**Matching a target linear thermal expansion coefficient at 300 K within a set of crystals of space group R3c**

Target: a linear thermal expansion coefficient at 300 K of 5.5 ×10⁻⁶/K, within 0.2 ×10⁻⁶/K, among 8 crystals of space group R3c. Candidates are calculated one at a time with PET-OMAD-S in UPET. Bulk modulus from earlier calculations, by candidate:

| candidate | bulk modulus (GPa) |
|---|---|
| LiTaO3 | 128 |
| AlInO3 | 174 |
| AlGaO3 | 224 |
| LiNbO3 | 111 |
| NaNbO3 | 111 |
| LiOsO3 | 157 |
| AlBiO3 | 137 |
| ScAlO3 | 185 |

For crystals of space group R3c, earlier results indicate that linear thermal expansion coefficients at 300 K mostly fall as bulk moduli rise. Candidates are chosen accordingly.

First candidate: NaNbO3. Its linear thermal expansion coefficient at 300 K is 9.2 ×10⁻⁶/K. Too high. Next is AlInO3, with the higher bulk modulus of 174 GPa, giving 5.4 ×10⁻⁶/K. This is the crystal that was sought. The search ends.